**Determination of the strain along [0001] under uniaxial stress at which Al3Pt2 (P-3m1) attains a specified minimum optical phonon frequency**

Calculations with MEAM in LAMMPS are used to establish the strain along [0001] under uniaxial stress that gives Al3Pt2 (P-3m1) a minimum optical phonon frequency of 136.7 cm⁻¹, to within 0.8 cm⁻¹. The available settings are restricted to -2.4, -1.2, 0, +1.2 and +2.4 %.

A first calculation is made at 0 %, with the result 141.2 cm⁻¹. The value is above the target, and the direction of change is not yet known, so +1.2 % is tried next. It gives 137.2 cm⁻¹. The tolerance is met, and no further runs are needed. In all, two runs were made.